For CoAg3 (Pmm2), I need the strain along [100] under uniaxial stress that brings the density to 10.49 g/cm³, within 0.01 g/cm³. The runs use PBEsol in VASP. I can only run the calculation at -3, -1.5, 0, +1.5 and +3 %.

At 0 % the result is 10.43 g/cm³.

Current result: too low. Because stretching a crystal usually lowers its density, the next setting is -1.5 %. It gives 10.49 g/cm³. That is within the tolerance, so I stop here.